## Searching films with (110) faces for a given ionisation energy

The question: which of 9 films with (110) faces has an ionisation energy of 7.0 eV, within 0.2 eV? We calculate the ionisation energy with vdW-DF-cx in SIESTA, one candidate at a time. The geometries come from an earlier relaxation with PBEsol. We start from known values. Earlier calculations give the following band gaps:

```
candidate      crystal structure    film  band gap (eV)
HfSiO4(110)                F-43m  11.6 Å          0.895
SnPb4Se5(110)             I4/mmm  12.1 Å          0.786
SiGeO4(110)               C222_1   5.0 Å          4.423
Y2Sc3N5(110)              I4/mmm   4.7 Å          0.398
Ge2N2O(110)               Cmc2_1   4.9 Å          1.929
Cs2SnCl6(110)              Fm-3m   7.3 Å          2.869
BaLi4P2(110)            I4_1/amd   8.2 Å          0.232
BPC2(110)                 P222_1  11.4 Å          0.392
ZrHfO4(110)               I4_1/a   7.1 Å          3.496
```

Earlier results give a guide for films with (110) faces: when the band gap is larger, the ionisation energy is mostly higher as well.

The first candidate, BPC2(110), comes out at 5.1 eV.

The value is too low. Going to a larger band gap, the next candidate is Ge2N2O(110) at 1.929 eV, giving 6.6 eV.

Since the result is below the target, we pick Cs2SnCl6(110), with a larger band gap of 2.869 eV. Result: 7.1 eV.

This crystal meets the target, and we stop after three runs.